**Search among films with (11-20) faces for a wanted ionisation energy**

This search went through 10 films with (11-20) faces to find one with an ionisation energy of 7.5 eV, within 0.1 eV, with the ionisation energy obtained for each candidate in turn from PBEsol calculations in the unnamed plane-wave code.

The table below gives the band gap for each candidate, taken from calculations made earlier.

```
candidate	crystal structure	film	band gap (eV)
Cd2TeSe(11-20)	P3m1	13.3 Å	1.1
MgHgTe2(11-20)	R3m	4.6 Å	1.9
GeSnPb3C3(11-20)	P3m1	3.9 Å	0.7
ZrGe2O6(11-20)	P-31m	9.8 Å	3.5
MgZnO2(11-20)	R3m	8.1 Å	1.8
ZnHgSeS(11-20)	P3m1	4.0 Å	2.0
Ga2In3As2P3(11-20)	R3m	6.1 Å	0.4
GaIn2Sb3(11-20)	P3m1	9.0 Å	0.6
CuScO2(11-20)	R-3m	8.0 Å	2.2
In4AsP3(11-20)	P3m1	6.3 Å	1.2
```

The choice of the next candidate followed earlier results for films with (11-20) faces, in which a larger band gap was mostly accompanied by a higher ionisation energy.

We started with GaIn2Sb3(11-20), which gave 4.6 eV.

Since the value was too low, the next candidate had a larger band gap. This was ZrGe2O6(11-20), with a band gap of 3.5 eV, and it gave 7.5 eV.

That result matched 7.5 eV within the tolerance, so the search stopped after two runs.